To find the share of S replaced by Se for which the lattice parameter a of WS2 (R3m) equals 3.26 Å within 0.01 Å, we run a series of MACE-MPA-0+D3(BJ) calculations in MACE. The choice is restricted to the settings 0, 16.7, 50, 83.3 and 100 %, since runs are possible at these values only.

A first calculation at 16.7 % yields 3.17 Å. That falls short of the target, but with one point we cannot say which way to move. A run at 50 % gives 3.21 Å.

That moved toward the target without reaching it, so the next run goes further, to 83.3 %, and gives 3.26 Å. This is close enough to the target of 3.26 Å, within the tolerance, and the search ends after three runs.